At which biaxial strain in the (10-10) plane the maximum zone-centre phonon frequency without LO shift of Si3Ge (P3m1) comes to 481.18 cm⁻¹, within 1.00 cm⁻¹, is settled here by calculations with LDA in VASP. Only the settings -2, -1, 0, +1 and +2 % were available for the runs.

First, 0 % is tried, giving 494.29 cm⁻¹. Since the value is too high and one run alone cannot show the direction, a second run follows at +1 %, giving 488.79 cm⁻¹. According to a linear estimate from the last two runs, the target lies near +2.4 %. The closest available setting, +2 %, gives 481.75 cm⁻¹. Here the tolerance is met, and the search stops after three runs in total.